**A target volume per atom among crystals with the rock-salt structure**

Using GPAW 26.7.0 and PBEsol, the volume per atom of 10 crystals with the rock-salt structure is calculated one candidate at a time until a value of 28.9 Å³ within 0.7 Å³ is found.

The table below lists the known mean atomic mass of each candidate.

| candidate | mean atomic mass (u) |
|---|---|
| LaBi | 173.94 |
| AlSb | 74.37 |
| SnO | 67.35 |
| TaN | 97.48 |
| LaAs | 106.92 |
| GaTe | 98.66 |
| LaSb | 130.34 |
| TaAs | 127.94 |
| TiBi | 128.42 |
| GeSe | 75.80 |

Earlier results for crystals with the rock-salt structure show that those with a higher mean atomic mass mostly have a larger volume per atom. For crystals with the rock-salt structure, this is used to guide the choice. The volume per atom of TaN, taken first, comes out as 10.5 Å³. A higher mean atomic mass is sought because the last value is too low. The candidate LaBi (173.94 u) is taken and gives 35.3 Å³. With the result too high, LaSb is calculated next, as its mean atomic mass of 130.34 u is lower. The value obtained is 33.5 Å³. A lower mean atomic mass is sought because the last value is too high. The candidate GaTe (98.66 u) is taken and gives 24.4 Å³. The last two results, joined by a straight line, point to a mean atomic mass of about 114.33 u. The candidate LaAs, with 106.92 u, lies closest and gives 28.6 Å³. This is the crystal that was looked for. The search is concluded after five runs.